For Cu3Ru2 (R-3m), the question is at which biaxial strain in the (0001) plane the density reaches 10.604 g/cm³, within 0.010 g/cm³. Calculations with PBEsol in VASP 6.6.1 answer it one run at a time. It helps to keep in mind that the calculations cover just -1.5, -1, -0.5 and 0 %, and nothing beyond these settings.

We begin at 0 %, which gives 10.473 g/cm³. With the current result too low, physics offers a clear hint: stretching a crystal usually lowers its density. Following that hint, the search moves to -0.5 %, which gives 10.541 g/cm³. The last two points, joined by a straight line, suggest about -0.96 %. So the next run is at -1 %, the nearest setting, with a result of 10.610 g/cm³. With this, the target of 10.604 g/cm³ is met within the tolerance, and no further runs are needed.